Which of 12 crystals of three elements has a bulk modulus of 204.51 GPa within 7.00 GPa? To answer this, candidates were calculated one after another using PET-OMat-S as implemented in UPET. Earlier calculations provide the volume per atom for every candidate. These values are collected in the following table.

```
candidate  structure  volume per atom (Å³)
GaIn2N3       I4/mmm                12.105
Mg3Ag2Se4      P-43m                25.906
Li2InPt        F-43m                16.232
TiNb2Co9        Cmmm                11.871
Ca2Pb3Sb3      P-4m2                29.431
Ca3SeS2        P-6m2                24.559
Ta2VOs       Heusler                15.915
GaAuBi2         P3m1                33.578
ThFeB4          Cmmm                10.399
Al3NiCu2       P-3m1                12.730
Ga2CoTe4       P-42m                30.705
Al6AsP5         C222                21.297
```

The choice of the next candidate draws on earlier results for crystals of three elements, in which a larger volume per atom was mostly accompanied by a lower bulk modulus.

1. The first candidate is Mg3Ag2Se4, for which the bulk modulus comes out at 47.22 GPa.
2. Being below the target, this result points to a smaller volume per atom. ThFeB4, with 10.399 Å³, was therefore calculated next and gives 218.29 GPa.
3. The last two results, connected by a straight line, point to a volume per atom of around 11.648 Å³. Of those remaining, TiNb2Co9 lies nearest at 11.871 Å³ and yields 202.71 GPa.

Its value matches the target of 204.51 GPa within the tolerance, so this is the crystal being looked for.